Finding a target effective electron mass among crystals that contain yttrium

Which of the 13 crystals that contain yttrium reaches an effective electron mass of 0.383 mₑ, within 0.040 mₑ? The candidates are calculated in turn with LDA, using CP2K. The calculations use structures that had previously been relaxed with PBEsol.

The following table gives the band gap of the candidates, as obtained in earlier calculations.

| candidate | band gap (eV) |
|---|---|
| YAlIn2N4 (P3m1) | 0.8 |
| Y2InN3 (P-3m1) | 1.2 |
| YSc2Ga3N6 (C2) | 1.3 |
| YSc2Al2N5 (C2/m) | 0.5 |
| KYTi2O6 (Amm2) | 2.1 |
| Y6AlInN8 (P-42m) | 0.6 |
| Y5Ga2N7 (R3m) | 0.9 |
| LaYSc2O6 (Cm) | 3.2 |
| LaYSc2O6 (P4/mmm) | 2.4 |
| Y2Sc4GaInN8 (Fmm2) | 0.6 |
| Y2GaBN4 (P3m1) | 0.7 |
| YAl3Ga2N6 (P3m1) | 2.2 |
| YSc2In3N6 (P3m1) | 1.1 |

Earlier results for crystals that contain yttrium show that those with a larger band gap mostly have a larger effective electron mass. This guides the choice of the next candidate.

For Y2Sc4GaInN8, taken first, the result is 0.259 mₑ. The result falls short of the target. The next candidate therefore has a larger band gap: Y5Ga2N7 (0.9 eV), which gives 0.180 mₑ. The calculation for Y5Ga2N7 does not follow the rule of thumb, since it moved away from the target. The band gap alone is therefore not decisive, and the search continues. Since the value lies below the target, YSc2Ga3N6 follows, with its larger band gap of 1.3 eV. It yields 0.461 mₑ. A linear estimate from the last two results suggests a band gap of about 1.2 eV. The closest remaining candidate is Y2InN3, at 1.2 eV, which yields 0.405 mₑ. This agrees with the target of 0.383 mₑ within the tolerance, which identifies the crystal sought after four runs.